Screening magnesium-doped crystals that contain oxygen for a target change in volume per atom

Which of 13 magnesium-doped crystals that contain oxygen has a change in volume per atom of -0.84 %, within 0.10 %? We calculated the change in volume per atom with PBEsol in Quantum ESPRESSO, one candidate at a time.

Earlier calculations provide the distance to the site's neighbours for all candidates, as summarised below.

| candidate | crystal structure | defect | mean distance to neighbours (Å) |
|---|---|---|---|
| NaLiNb2O6 | R3 | Mg-doped, cell of 40 atoms | 2.15 |
| LiNbO3 | R-3 | Mg-doped, cell of 40 atoms | 2.12 |
| YCuO2 | R-3m | Mg-doped, cell of 28 atoms | 1.92 |
| LiNbO2 | P6_3/mmc | Mg-doped, cell of 32 atoms | 2.07 |
| Li4CrMoO8 | Amm2 | Mg-doped, cell of 28 atoms | 2.01 |
| SrTiO3 | cubic perovskite | Mg-doped, cell of 40 atoms | 2.71 |
| InFe3O6 | R3 | Mg-doped, cell of 40 atoms | 2.11 |
| ScAlO3 | R3c | Mg-doped, cell of 40 atoms | 2.05 |
| Ga2O3 | R-3c | Mg-doped, cell of 40 atoms | 2.07 |
| BaNaSrClO6 | F-43m | Mg-doped, cell of 40 atoms | 2.12 |
| LiVO2 | P4/mmm | Mg-doped, cell of 32 atoms | 2.02 |
| LiTaO3 | R3c | Mg-doped, cell of 40 atoms | 2.12 |
| LaAlO3 | Cmcm | Mg-doped, cell of 30 atoms | 1.94 |

Earlier results for magnesium-doped crystals that contain oxygen show that those with a larger distance to the site's neighbours mostly have a smaller change in volume per atom. This trend was used to guide the choice among the candidates.

The calculation for Mg-doped ScAlO3, taken first, gives 1.84 %. The value lies above the target. The next candidate, Mg-doped SrTiO3, has a larger distance to the site's neighbours of 2.71 Å and gives -0.83 %. This agrees with the target of -0.84 % within the tolerance, so this crystal is the one sought, identified after two runs.